Search among crystals of space group P2_1/c for a target entropy at 298 K

Target: an entropy at 298 K of 22.31 J/(K·mol of atoms), within 0.40 J/(K·mol of atoms). Candidates: 9 crystals of space group P2_1/c. Each is calculated with PBEsol in VASP, one at a time. Earlier calculations provide the volume per atom for all candidates. They are listed here.

```
candidate	volume per atom (Å³)
HfO2	11.3
OsP4	15.3
RuAsS	15.9
HfS2	19.4
OsAsS	16.2
CdP4	20.1
PdPtAs4	17.9
RuP4	15.2
TiO2	9.6
```

In earlier results for crystals of space group P2_1/c, volume per atom and entropy at 298 K mostly rise together. We pick candidates with this in mind.

The first candidate is OsP4. Its entropy at 298 K comes out at 19.22 J/(K·mol of atoms).

To bring the value up, a crystal with a larger volume per atom is chosen. This is PdPtAs4 (17.9 Å³), which gives 30.16 J/(K·mol of atoms).

Drawing a straight line through the last two results gives a volume per atom near 16.0 Å³. Next is RuAsS, with 15.9 Å³. It gives 22.46 J/(K·mol of atoms).

This crystal is the one that was looked for.